# Search over strain along [0001] under uniaxial stress for a chosen minimum optical phonon frequency of AlSn (WC type)

For AlSn (WC type), the strain along [0001] under uniaxial stress that gives a minimum optical phonon frequency of 100 cm⁻¹, within 1 cm⁻¹, is sought with PET-OMAD-S calculations in UPET. Runs can be made at -4.5, -3, -1.5 and 0 % and at no other settings.

At 0 %, the result is 120 cm⁻¹. The first run used the extreme setting and gave a value that is too high, so only settings on one side remain. The next is −1.5 %, which gives 113 cm⁻¹. A linear estimate from the last two runs puts the target near −4.3 %. The closest setting, −4.5 %, yields 100 cm⁻¹. That meets the target of 100 cm⁻¹ within tolerance. The search stops here, after three runs.

All runs, in the order made:

```
strain (%)  min. optical phonon at Γ (cm⁻¹)
0                                       120
−1.5                                    113
−4.5                                    100
```